Search for the biaxial strain in the (001) plane that gives ZrHf3Se2S6 (Pm) the wanted density

Here the question is at what biaxial strain in the (001) plane the density of ZrHf3Se2S6 (Pm) comes to 5.61 g/cm³ within 0.02 g/cm³, and it is answered by PET-MAD-S 1.6+D3(BJ) calculations run in UPET. Runs are restricted to 0, +1.5, +3 and +4.5 %.

A value of 5.72 g/cm³ is obtained in the first run, at +1.5 %. The value obtained so far is too high. Since stretching a crystal usually lowers its density, the next run uses +4.5 %, which gives 5.49 g/cm³.

Next, +3 % is chosen as the available setting nearest to +2.9 %, where a straight line through the last two results meets the target. It gives 5.60 g/cm³. This lies within the tolerance, so the search ends here.